We ask what strain along [001] under uniaxial stress brings the uniaxial stress of RbNbO3 (Amm2) to 1.6 GPa, allowing a deviation of 0.3 GPa. The answer is sought through calculations with PBEsol in GPAW 26.7.0. Only the settings -2.4, -1.2, +1.2 and +2.4 % are open to calculation, which means that the value in question has to be located within this fixed set.

The first run, at −1.2 %, gives −1.8 GPa. It is known that more stretching needs more tensile stress. With the current value too low, this fixes the side on which the search must continue, and the run with +1.2 % returned 1.4 GPa. This meets the target 1.6 GPa within the tolerance, which concludes the search after two runs.